Which of 12 crystals of space group P3m1 has a maximum zone-centre phonon frequency without LO shift of 313.8 cm⁻¹, to within 20.0 cm⁻¹? We calculate the maximum zone-centre phonon frequency without LO shift with PBEsol in VASP, one candidate at a time.

For each candidate the mean atomic mass is known in advance, as shown in the following table.

```
candidate    mean atomic mass (u)
Hg4Se3S                     133.9
Cd5HgTe4Se2                 119.2
Al3GaIn2Sb6                  92.6
WMoB                         96.9
HgPb2TeS2                   134.5
MgZn3Se2S2                   55.3
LuCuBrN                      83.1
Ca2AsI                       70.5
Cd3HgSe2S2                   95.0
Al4BiAs3                     67.7
LiInSe2                      69.9
Al3GaAs2P2                   45.3
```

Among crystals of space group P3m1, a higher mean atomic mass has mostly gone together with a lower maximum zone-centre phonon frequency without LO shift in earlier results, and we use this to choose. The first candidate is Cd5HgTe4Se2, with a maximum zone-centre phonon frequency without LO shift of 185.3 cm⁻¹. Since this falls short, we choose a candidate with a lower mean atomic mass, namely Cd3HgSe2S2 (95.0 u). Its result is 284.1 cm⁻¹. A linear estimate based on the last two results suggests a mean atomic mass of about 87.7 u. We therefore calculate LuCuBrN, whose mean atomic mass of 83.1 u is the nearest remaining, and find 614.7 cm⁻¹. A straight line through the last two results puts the target at a mean atomic mass of about 93.9 u. Of the candidates left, Al3GaIn2Sb6 comes nearest (92.6 u), and it gives 317.6 cm⁻¹. The search is therefore over: this crystal meets the requirement.